Screening crystals that contain titanium by maximum zone-centre phonon frequency without LO shift

The task is to find, among 10 crystals that contain titanium, a crystal with a maximum zone-centre phonon frequency without LO shift of 563.3 cm⁻¹, to within 20.0 cm⁻¹. Each candidate is calculated separately with PET-MAD-S 1.6 in UPET. The following table gives the known mean atomic mass for each candidate.

```
candidate         mean atomic mass (u)
TiMo3N2 (Imm2)                      61
HfTiSiN (R3m)                       67
Ti6AuIr (Pm-3)                      85
TiWO5 (Amm2)                        45
TiWN (P3m1)                         82
HfTi2MoN4 (P3m1)                    53
TiNbGeC (R3m)                       56
Ti2RuWO8 (Cm)                       42
ZrTiV2Si4 (Pmmm)                    44
TiPd (Pmma)                         77
```

Earlier results for crystals that contain titanium show that those with a higher mean atomic mass mostly have a lower maximum zone-centre phonon frequency without LO shift. This guides the choice of the next candidate.

The search begins with HfTi2MoN4, which gives 684.6 cm⁻¹.

Since the value is above the target, the next choice is TiMo3N2, whose mean atomic mass is higher at 61 u. The result is 597.9 cm⁻¹.

A straight line through the last two results puts the target at a mean atomic mass of about 64 u. Of those left, HfTiSiN comes nearest (67 u), and it gives 558.4 cm⁻¹.

The calculation for HfTiSiN gives 558.4 cm⁻¹, which meets the target. In total the search needed three runs.